Which of 10 crystals that contain molybdenum has a formation energy of -0.2561 eV/atom, within 0.0200 eV/atom? The formation energy is calculated with PBE in VASP 6.6.1, one candidate at a time. Earlier calculations supply the following values of mean nearest-neighbour distance:

| candidate | structure | mean nearest-neighbour distance (Å) |
|---|---|---|
| ZrMo2N3 | P-3m1 | 2.177 |
| Nb2WMo | Pmm2 | 2.775 |
| HfMo2SnS8 | C2/m | 2.453 |
| HfMo3N4 | Cmmm | 2.186 |
| Fe3Mo3Sn2 | P-6m2 | 2.617 |
| NbW2Mo2 | Fmmm | 2.741 |
| HfNb3Mo2C3 | P3m1 | 2.174 |
| Nb2Mo2CN3 | P3m1 | 2.201 |
| MoTeS | F-43m | 2.532 |
| ZrMoSi2 | R-3m | 2.556 |

For crystals that contain molybdenum, earlier results link a larger mean nearest-neighbour distance to a higher formation energy in most cases, which guides the choice of candidate.

1. For HfMo3N4, the first candidate, the formation energy is -0.4968 eV/atom.
2. The value is too low, so MoTeS is tried next for its larger mean nearest-neighbour distance of 2.532 Å. It gives -0.5297 eV/atom.
3. The result for MoTeS moved away from the target, against the rule of thumb, so the mean nearest-neighbour distance is not all that counts. The search goes on. We are below the target and therefore move to a larger mean nearest-neighbour distance. For NbW2Mo2, at 2.741 Å, we find -0.0415 eV/atom.
4. Linear estimate from the last two results: a mean nearest-neighbour distance of about 2.649 Å. Next is Fe3Mo3Sn2, nearest at 2.617 Å, giving 0.1585 eV/atom.
5. Fe3Mo3Sn2 does not follow the rule of thumb: its result is further from the target. Other factors besides the mean nearest-neighbour distance play a part, and the search continues. To bring the result down, ZrMoSi2 was tried, having a smaller mean nearest-neighbour distance of 2.556 Å. It gives -0.2551 eV/atom.

The search therefore ends here with the crystal sought.